Screening crystals of space group I4_1/amd by volume per atom

Which of 12 crystals of space group I4_1/amd has a volume per atom of 12.391 Å³, within 0.200 Å³? We calculate the volume per atom with PBE in VASP 6.6.1, one candidate at a time.

The table below lists the mean atomic mass of each candidate, which is already known.

```
candidate	mean atomic mass (u)
TaBiSe4	117.64
NaTmO2	55.98
SmCo9Si2	61.41
YCr9Si2	51.09
TiMnCuP	49.33
W2P	132.88
CaCu2O2	39.83
YPO4	30.65
MgCr2O4	27.47
HoNi9Si2	62.44
CaFe9Si2	49.90
BaCd3Fe8	76.78
```

Earlier results for crystals of space group I4_1/amd show that those with a higher mean atomic mass mostly have a larger volume per atom. We use this to guide the choice of the next candidate.

A first calculation for TaBiSe4 gives 61.568 Å³. Since the result is above the target, we look for a lower mean atomic mass. MgCr2O4, at 27.47 u, gives 10.543 Å³. From a linear estimate, a mean atomic mass of about 30.74 u should hit the target. Of the remaining crystals, YPO4 is closest at 30.65 u, and its result is 12.228 Å³. This crystal is the one we were looking for, so the search ends after three runs.